## Search over biaxial strain in the (0001) plane for a chosen density of WMoS4 (P-3m1)

The density of WMoS4 (P-3m1) was to be brought to 6.504 g/cm³, within 0.010 g/cm³, by choosing the biaxial strain in the (0001) plane. Each run used GFN1-xTB in tblite. Runs were possible only at 0, +0.5, +1 and +1.5 %.

The search started at 0 %, which gave 6.531 g/cm³.
The last value came out too high. As stretching a crystal usually lowers its density, the appropriate side was clear, and +0.5 % produced 6.478 g/cm³.
No available setting satisfied the tolerance. The two neighbouring runs, 0 % and +0.5 %, enclosed 6.504 g/cm³ between them. The nearer result belonged to +0.5 % (6.478 g/cm³), and linear interpolation indicated about +0.25 %.